At which share of P replaced by Bi does the maximum gap near the Fermi level of GaP (zinc blende) come to 1.227 eV, within 0.050 eV? I answered this with calculations using PBEsol in the unnamed plane-wave code. Only 0, 3.7, 6.25 and 12.5 % can be used as settings.

The first run, at 6.25 %, gives 1.059 eV. Because the result is too low and a single point gives no direction, the next run was at 12.5 %. It yields 0.376 eV. A straight line through the last two runs reaches the target at about 4.7 %. The nearest available setting is 3.7 %, which gives 1.243 eV. That is close enough to the target of 1.227 eV, and no further runs were needed.